This section reports on a search for the pressure at which Al4AuPd (R-3m) attains a volume per atom of 16.97 Å³, with a tolerance of 0.06 Å³. All runs use MACE-MPA-0 in MACE 0.3.16. Only the settings 0, 2.5, 5, 7.5 and 10 GPa are open to calculation in the present work.

The initial run was made at 5 GPa and produced 17.24 Å³. Because pressure lowers the volume per atom, a value that is too high indicates which side of the range to pursue. The run at 7.5 GPa was chosen on that basis and yields 16.94 Å³. This lies within the tolerance of the target, and the search is concluded after two runs. An interpolation between the runs indicates that a value of exactly 16.97 Å³ corresponds to roughly 7.25 GPa.